At what biaxial strain in the (110) plane does the band gap of ZrTi3O8 (P-4m2) come to 1.995 eV, within a tolerance of 0.010 eV? This is settled by calculations at the PBE level in VASP 6.6.1. Calculations are, however, available only at -3.6, -2.4, -1.2 and 0 %, so the answer must be drawn from these settings alone.

The first run, at 0 %, gives 2.058 eV. At the extreme setting tried first, the value came out too high. This leaves only the settings on one side of it, and of these -1.2 % is the next to be tried, yielding 2.018 eV. Drawing a straight line through the two most recent results, one expects the target at roughly -1.9 %. At -2.4 %, the nearest available setting, the value is 1.967 eV. The available settings do not permit the target to be met. The results for -2.4 % and -1.2 %, which are neighbours, lie on either side of 1.995 eV, yet each misses it by more than the tolerance. -1.2 % gives the closest value, 2.018 eV. A straight line between the two results crosses the target at around -1.7 %.